Problem: at which strain along [0001] under uniaxial stress does the transverse strain of W3MoB8 (P3m1) reach 0.36 %, to within 0.04 %? This is answered by calculations with PBE in VASP 6.6.1. We may carry out runs at -1.6, -0.8, +0.8 and +1.6 % and at no intermediate or additional settings.

The first run, at +0.8 %, gives -0.19 %. The current result is too low. Given that a crystal that is stretched in one direction usually shrinks across it, -0.8 % is the sensible next choice, and it yields 0.19 %. A straight line through the two latest results meets the target near -1.52 %, so the next run is at -1.6 %: 0.38 %. This is within the tolerance of the target, so the search ends here.